Task: find the biaxial strain in the (100) plane that brings the mean nearest-neighbour distance of ZnGeN2 (Pna2_1) to 1.919 Å (tolerance 0.001 Å). Method: PBE, program: CP2K 2026.2. Runs can be carried out at -1.5, -1, -0.5 and 0 % and at no other setting.

The first run, at 0 %, gives 1.927 Å.

With the value too high, the next setting is chosen on the side indicated by physics: stretching a crystal usually moves its atoms apart. This gives -1 %, with the result 1.919 Å.

This meets the target 1.919 Å within the tolerance. The search ends, having taken two runs.